The task is to set the strain along [0001] under uniaxial stress so that the volume per atom of MgZnSeS (P3m1) is 22.636 Å³, give or take 0.010 Å³. We use PET-OMAD-S calculations in UPET 0.3.1. The runs are limited to -0.8, 0, +0.8 and +1.6 %.

The first result, at 0 %, is 22.485 Å³.

The result was too low, so the setting had to change. From physics, stretching a crystal usually gives it more volume. This points to +0.8 %, which gave 22.561 Å³.

A straight line through the last two runs reaches the target at about +1.59 %. The nearest setting we can use is +1.6 %. It gives 22.642 Å³.

This is within the tolerance of the target, so the search ends.